For MoSnO5 (P2_1/m) we ask which biaxial strain in the (001) plane gives a minimum direct gap of 2.51 eV within 0.01 eV. The answer comes from a series of LDA calculations carried out in CP2K. The structures used here had already been relaxed with another method, rev-vdW-DF2. Our choice is restricted to -0.8, 0, +0.8 and +1.6 %, because these are the only settings at which a run can be done.

The first run, at 0 %, gives 2.54 eV. We are above the target and need a second point to find the direction. At -0.8 % the result is 2.57 eV.

A straight line through the last two runs reaches the target at about +0.80 %. The nearest setting available is +0.8 %, and it gives 2.51 eV. This is close enough to 2.51 eV, so the search is complete after three runs.